### Searching crystals of space group R-3m that contain phosphorus for a wanted maximum atomic spin moment

Among 10 crystals of space group R-3m that contain phosphorus, we look for a maximum atomic spin moment of 6.74 μB. Anything within 0.20 μB will do. The maximum atomic spin moment comes from PBE calculations in VASP 6.6.1, done for one candidate after another. Earlier calculations give the volume per atom of each candidate. They are listed below.

```
candidate    volume per atom (Å³)
LiMn6P4                      11.9
Co3AuP6                      14.0
Fe2PI                        17.5
Fe2Rh8As3P2                  14.8
Mn2PI                        20.2
Mn2PBr                       18.8
Co10As4P                     12.7
GdYP2                        23.2
Mn2PF                        14.9
Mn2PCl                       17.9
```

For crystals of space group R-3m that contain phosphorus, past results show a trend. When the volume per atom is larger, the maximum atomic spin moment is mostly larger as well. We let this guide the search. Our first calculation is for Mn2PI. It gives 3.73 μB. With the result below the target, the search moved to GdYP2, whose volume per atom is larger at 23.2 Å³, and obtained 6.79 μB. This crystal is the one we were looking for.